The goal is to find, among 12 crystals of two elements, a crystal whose density is 3.14 g/cm³ to within 0.50 g/cm³. The density was computed with PBE in VASP, candidate by candidate.

These are the candidates, along with their mean atomic mass, which is already known:

| candidate | structure | mean atomic mass (u) |
|---|---|---|
| Be6S | I4/mmm | 12 |
| CdW2 | P6/mmm | 160 |
| SnTe | wurtzite | 123 |
| Si5F | F-43m | 27 |
| Ga2O | Amm2 | 52 |
| Hf5C3 | Pm-3m | 116 |
| GaSi2 | P6_3mc | 42 |
| Ca2H5 | P2/m | 12 |
| TeF | rock salt | 73 |
| Sr2V | P-3m1 | 75 |
| TlF3 | ReO3 type | 65 |
| Ru2Pb | P6/mmm | 136 |

What helps here is that, in earlier results for crystals of two elements, a higher mean atomic mass has mostly come with a higher density. So the mean atomic mass can guide which one to check.

Starting with GaSi2, the calculated density is 3.76 g/cm³.

That's too high, so next is a crystal with a lower mean atomic mass: Si5F, at 27 u. It gives 2.93 g/cm³.

This crystal fits 3.14 g/cm³, which means the search is over after two runs.